Biaxial strain in the (001) plane needed for a target density of TiSiC2 (Cm)

Aim: find the biaxial strain in the (001) plane at which the density of TiSiC2 (Cm) reaches 3.582 g/cm³, within 0.007 g/cm³. Calculations with PBE in the unnamed code answer this. Runs are possible only at -1.6, -0.8, 0, +0.8 and +1.6 %.

Start at −0.8 %. The run gives 3.543 g/cm³. The value is too low. We know that stretching a crystal usually lowers its density. So we move to −1.6 %. The result is 3.578 g/cm³. At −1.6 %, the result is 3.578 g/cm³. The target is met after two runs.